## Finding the biaxial strain in the (0001) plane that gives Hf2Si3C5 (R3m) a set volume per atom

The biaxial strain in the (0001) plane is sought at which the volume per atom of Hf2Si3C5 (R3m) comes to 13.3 Å³ (tolerance 0.1 Å³). Method: PET-OMat-S in UPET 0.3.1. The available settings are 0, +1, +2 and +3 %, and no others.

The run at 0 % comes out at 12.8 Å³.
So far the value is too low, and stretching a crystal usually gives it more volume. This points to +2 %, giving 13.1 Å³.
A straight line through the last two runs reaches the target near +3.3 %. The nearest available setting, +3 %, gives 13.3 Å³.
This is within the tolerance of the target, so the search ends.